### Biaxial strain in the (001) plane and the band gap of NaAs3H2O9 (P-1)

This section determines, by LDA calculations in CP2K, the biaxial strain in the (001) plane for which the band gap of NaAs3H2O9 (P-1) is 2.666 eV, within 0.006 eV. Structural relaxation preceded these calculations and was performed with PBEsol. Calculations can be carried out only at the following settings: -1, -0.5, 0, +0.5 and +1 %.

A first calculation at 0 % gives a value of 2.638 eV.

This value is too low, and a single run does not show which way to go. A second run is therefore made at +0.5 %, giving 2.610 eV.

A linear estimate from the last two runs places the target near -0.50 %. The closest available setting is -0.5 %, which gives 2.664 eV.

As this is within the tolerance of the target value, no further runs were made. The search required three runs.

The table below lists each run in the sequence in which it was performed.

\begin{tabular}{lr}
\hline
strain (\%) & band gap (eV) \\
\hline
0 & 2.638 \\
0.5 & 2.610 \\
-0.5 & 2.664 \\
\hline
\end{tabular}